## Finding the strain along [001] under uniaxial stress that gives Nb3Os (Pm-3n) a wanted volume per atom

At which strain along [001] under uniaxial stress does the volume per atom of Nb3Os (Pm-3n) reach 17.06 Å³, within 0.01 Å³? This is answered with PBE calculations in VASP 6.6.1. Possible runs are restricted to the settings -1, 0, +1 and +2 %.

At 0 % the result is 17.15 Å³. The value so far is too high. Since stretching a crystal usually gives it more volume, the next setting should lie on the side that corrects this, so the next run uses -1 %. It gives 17.06 Å³. This is within the tolerance, so the search stops here.